From a set of 10 crystals of three elements, a crystal with a band gap of 3.220 eV, within 0.100 eV, is to be found. For this, r2SCAN+D3(BJ) calculations in the unnamed code are carried out on one candidate after another. Values of mean atomic mass, already available for each candidate, are as follows.

| candidate | structure | mean atomic mass (u) |
|---|---|---|
| InCuAg2 | P-6m2 | 98.53 |
| YVO4 | I4_1/a | 33.97 |
| In7As6P | R3 | 91.73 |
| TiSnO4 | I4_1md | 38.43 |
| NiPt2Se6 | R-3 | 102.52 |
| Bi2TeSe2 | C2/m | 140.70 |
| NaCdSb | Pnma | 85.72 |
| SiGeS4 | Pccm | 38.16 |
| CdH6C2 | P2_1/c | 15.83 |
| Ge2SeS3 | C2 | 53.40 |

Earlier results show a trend for crystals of three elements: those with a higher mean atomic mass mostly have a smaller band gap. Candidates are chosen with this in mind.

The first calculation concerns In7As6P. Its band gap comes out at 0.295 eV. This is below the target, so a crystal with a lower mean atomic mass is taken next. The choice is CdH6C2, whose mean atomic mass is 15.83 u, and it gives 4.119 eV. A linear estimate through the last two points indicates a mean atomic mass of about 33.67 u for the target. The remaining candidate nearest to this is YVO4, at 33.97 u, which gives 3.182 eV. With this result inside the tolerance, the search identifies this crystal as the one sought.